### Finding the biaxial strain in the (0001) plane that gives WSe2 (P6_3/mmc) the wanted volume per atom

This memo describes a search for the biaxial strain in the (0001) plane at which WSe2 (P6_3/mmc) has a volume per atom of 18.689 Å³, within 0.070 Å³. Each run is a calculation with PET-OMAD-S+D3(BJ) in UPET 0.3.1. The available settings are limited to -1.2, 0, +1.2 and +2.4 %, and no runs are possible between or beyond them.

At 0 %, the first calculation gives 18.829 Å³. The value so far is too high. Since stretching a crystal usually gives it more volume, the next run moves to -1.2 %, which gives 18.485 Å³. Between -1.2 % and 0 %, two adjacent settings, the result passes through 18.689 Å³, yet neither setting lands within the tolerance. The closest result is 18.829 Å³, from 0 %. A linear estimate places 18.689 Å³ at roughly -0.5 %.